Finding the biaxial strain in the (100) plane at which NbMo (Cmmm) reaches a target density of states near the Fermi level

For NbMo (Cmmm), the question was which biaxial strain in the (100) plane would bring the density of states near the Fermi level to 0.68 states/eV per atom, within 0.01 states/eV per atom. Runs with PBE in ABINIT 10.8.3 were made to settle it. Calculations were limited to the settings -1.5, 0, +1.5 and +3 %.

Starting at 0 %, we found 0.65 states/eV per atom. Too low, but one run alone did not reveal which way to move. A run at +1.5 % followed and gave 0.68 states/eV per atom. This was within the tolerance of the target, and the search ended after two runs.